Which of 11 crystals that contain ruthenium has a formation energy of −0.7154 eV/atom, within 0.0300 eV/atom? The formation energy is calculated with TM in VASP, one candidate at a time. Earlier calculations give the volume per atom for each candidate. The values are listed below.

<table>
<tr><th>candidate</th><th>structure</th><th>volume per atom (Å³)</th></tr>
<tr><td>AlGa3Ru2</td><td>C2</td><td>13.83</td></tr>
<tr><td>Fe2RuSn</td><td>F-43m</td><td>13.98</td></tr>
<tr><td>Al3GaRu2</td><td>C2</td><td>13.70</td></tr>
<tr><td>TaRu3</td><td>Cu3Au type</td><td>14.51</td></tr>
<tr><td>Al5Ru</td><td>I4/mcm</td><td>16.22</td></tr>
<tr><td>IrRuWMo</td><td>Pmmm</td><td>14.70</td></tr>
<tr><td>IrRu</td><td>C2/m</td><td>13.80</td></tr>
<tr><td>AlGaRu</td><td>Fdd2</td><td>13.73</td></tr>
<tr><td>Sr2TiRuO6</td><td>Fm-3m</td><td>12.11</td></tr>
<tr><td>Al2Ru</td><td>Fddd</td><td>13.67</td></tr>
<tr><td>Pd3Ru</td><td>Cu3Au type</td><td>14.38</td></tr>
</table>

We rely on a trend seen in crystals that contain ruthenium. There, the formation energy is mostly higher when the volume per atom is larger. The trend applies only to crystals that contain ruthenium.

1. For the first candidate, TaRu3, the formation energy is −0.1787 eV/atom.
2. Too high. Next comes AlGa3Ru2, whose volume per atom is smaller at 13.83 Å³. Its result is −0.5745 eV/atom.
3. By a linear estimate, the target corresponds to a volume per atom of about 13.59 Å³. Among those left, Al2Ru (13.67 Å³) is closest. The calculation gives −0.6996 eV/atom.

This is within the tolerance. The search is complete.